For BiSbO4 (Cmmm), we vary the strain along [001] under uniaxial stress until the volume per atom matches 14.737 Å³ to within 0.006 Å³, calculated with CHGNet 0.3.0 in the chgnet package. Runs can be carried out only at 0, +0.8, +1.6 and +2.4 %, with no intermediate settings.

The first run, at 0 %, gives 14.696 Å³.

+0.8 % is chosen next because the value is too low and stretching a crystal usually gives it more volume. This run gives 14.735 Å³.

No further adjustment is required, as this result meets the tolerance.